RPBE calculations in SIESTA 5.4.2, one candidate at a time, are used to find which of 9 point defects in crystals that contain oxygen has a change in volume per atom of −1.48 % to within 0.30 %. The table lists the distance to the site's neighbours of each candidate, taken from earlier calculations.

```
candidate,crystal structure,defect,mean distance to neighbours (Å)
Cu2S3O12,R-3,"Ni-doped, cell of 34 atoms",1.97
Ba2Zr7O16,R-3,"Ta-doped, cell of 25 atoms",2.04
Na6PbO5,I4mm,16.7% Cd,2.25
CrO2,rutile,12.5% Fe,1.92
BaSnO3,cubic perovskite,12.5% K,3.08
Zr3HfO8,Pmm2,"Bi-doped, cell of 24 atoms",2.28
SnO2,P4_2/mnm,"Bi-doped, cell of 24 atoms",2.25
LiAuO,I4/mmm,8.33% Pb,2.58
Ba2SrPbO,P4/mmm,"16.7% Zr, +3.6% biaxial strain in the (001) plane",2.08
```

Earlier results for point defects in crystals that contain oxygen show that those with a larger distance to the site's neighbours mostly have a larger change in volume per atom. This guides the choice of the next candidate.

1. The first candidate is Ni-doped Cu2S3O12. Its change in volume per atom comes out as −2.48 %.
2. Too low, so a crystal with a larger distance to the site's neighbours is next: Ba2SrPbO with 16.7% Zr (distance to the site's neighbours 2.08 Å). It gives −0.27 %.
3. From the last two results on a straight line, the target lies at about 2.02 Å in distance to the site's neighbours. The run on Ta-doped Ba2Zr7O16 (2.04 Å) gives −1.33 %.

This crystal meets the target within the tolerance. The search stops here.